# The strain along [010] under uniaxial stress at which Co2IrRu (C2/m) reaches a target volume per atom

The volume per atom of Co2IrRu (C2/m) is to be brought to 12.64 Å³, within 0.01 Å³, by adjusting the strain along [010] under uniaxial stress. Each setting is calculated with PBE using SIESTA 5.4.2. Calculations are available only at the following settings: -1.6, -0.8, 0, +0.8 and +1.6 %.

The first setting tried is 0 %, and the value there is 12.69 Å³. The next run uses -1.6 % and gives 12.59 Å³. This choice follows from the value so far being too high, since stretching a crystal usually gives it more volume. A straight line through the last two runs reaches the target at about -0.80 %. The nearest available setting is -0.8 %, which gives 12.64 Å³. The result agrees with the target of 12.64 Å³ within the tolerance, so the search stops here.